## Searching among crystals that contain magnesium for a wanted maximum zone-centre phonon frequency without LO shift

Among 10 crystals that contain magnesium, we look for one with a maximum zone-centre phonon frequency without LO shift of 726 cm⁻¹, to within 20 cm⁻¹. Calculations use r2SCAN in VASP 6.6.1, one candidate per run. Earlier calculations give the following values of volume per atom for the candidates:

| candidate | volume per atom (Å³) |
|---|---|
| Mg2AgSb (Heusler) | 21.24 |
| MgAgSb (half-Heusler) | 22.96 |
| Mg2SnO4 (spinel) | 11.23 |
| MgSe (zinc blende) | 26.18 |
| MgTi (CsCl type) | 18.72 |
| Mg6Te5Se (Cmmm) | 25.36 |
| MgTiN2 (I-42d) | 12.47 |
| Mg3Be2Se4S (I-4m2) | 21.61 |
| MgMn3Te4 (P-43m) | 32.77 |
| SrMg2AsP (P3m1) | 24.08 |

The choice is guided by earlier results for crystals that contain magnesium, where a larger volume per atom mostly went along with a lower maximum zone-centre phonon frequency without LO shift.

The calculation for Mg2AgSb, our first candidate, gives a maximum zone-centre phonon frequency without LO shift of 189 cm⁻¹. That's too low, so next is a crystal with a smaller volume per atom: Mg2SnO4, at 11.23 Å³. It gives 729 cm⁻¹. That matches the target within the tolerance. This crystal is the one we were looking for.